The question is which of 13 crystals that contain cadmium has a mean nearest-neighbour distance of 2.81 Å, within 0.04 Å. I calculated candidates one at a time using r2SCAN+D3(BJ)-ATM in the unnamed code. The candidates, with their known mean atomic mass:

| candidate | structure | mean atomic mass (u) |
|---|---|---|
| CdMoTeO6 | P-42_1m | 48.0 |
| CdHg3Te4 | P-4m2 | 153.1 |
| Mg2Zn2CdSe5 | Imm2 | 68.7 |
| ZnCdO2 | R3m | 52.4 |
| CdS | wurtzite | 72.2 |
| AlCdNO | Pmc2_1 | 42.3 |
| Mg3CdTe4 | P-4m2 | 87.0 |
| In2Cd3Ag3 | Fmmm | 111.3 |
| MgCdSn2P4 | I-4 | 62.3 |
| InCd3 | Cu3Au type | 113.0 |
| CaCdSn2P4 | I-4 | 64.2 |
| CdSe | zinc blende | 95.7 |
| CaMg2ZnCd2O6 | Cm | 39.6 |

The choice follows a trend seen earlier among crystals that contain cadmium, where a higher mean atomic mass mostly goes with a larger mean nearest-neighbour distance.

I started with Mg2Zn2CdSe5, which gives 2.52 Å. To bring the value up I chose Mg3CdTe4, with a higher mean atomic mass (87.0 u). It gives 2.79 Å. This is the crystal I was looking for, so the search ends here.